**Screening crystals of three elements for a target effective electron mass**

The target was an effective electron mass of 0.279 mₑ, within 0.020 mₑ. The candidates were 11 crystals of three elements. I calculated one at a time, with PBE in Quantum ESPRESSO 7.5.

From earlier calculations, the candidates have the following band gaps.

\begin{tabular}{lr}
\hline
candidate & band gap (eV) \\
\hline
Cu2PbO2 (I4\_1/amd) & 0.700 \\
Li4BrCl3 (R-3m) & 5.063 \\
Cs2TeCl6 (Fm-3m) & 2.747 \\
Zr3Sn3N8 (P-6) & 1.057 \\
HfZnF6 (Fm-3m) & 6.200 \\
GaInS3 (Cm) & 0.937 \\
RbLiH2 (P4/mmm) & 1.903 \\
CaCdF4 (R-3m) & 4.223 \\
MgCN2 (R-3m) & 3.755 \\
MgZnSe2 (R-3m) & 0.317 \\
K2PtCl6 (Fm-3m) & 1.774 \\
\hline
\end{tabular}

The choice follows a trend seen for crystals of three elements: where the band gap is larger, the effective electron mass is mostly larger too.

1. MgCN2 came first, with a result of 0.944 mₑ.
2. Too high. Next was MgZnSe2, with a smaller band gap of 0.317 eV. The result was 0.215 mₑ.
3. The last two results, on a straight line, call for a band gap near 0.619 eV. Among the remaining crystals, Cu2PbO2 is closest with 0.700 eV. Its result was 0.369 mₑ.

The search came up empty after three runs. For a target of 0.279 mₑ, the results and the search rule say the band gap should lie between 0.317 eV and 0.700 eV. No untried candidate does. MgZnSe2 was the closest, at 0.215 mₑ.